Goal of this workflow: a minimum direct gap of 1.195 eV (within 0.010 eV) for W2TeSe3 (P3m1), reached by adjusting the biaxial strain in the (0001) plane. Each run is a rev-vdW-DF2 calculation in VASP. Calculations are possible at -0.5, 0, +0.5 and +1 %, and at no other settings.

The first run, at 0 %, gives 1.128 eV. Too low so far. A second run at +1 % will show which direction to take, and it gives 1.005 eV.

Going by a straight line through the two latest results, the target should be at roughly -0.54 %. So we take -0.5 %, the nearest available, and obtain 1.195 eV. Since the value is within the tolerance, the workflow stops at this point.

For reference, here are all of the runs from this section in the order they were made.

```
strain (%)  minimum direct gap (eV)
0                             1.128
1                             1.005
-0.5                          1.195
```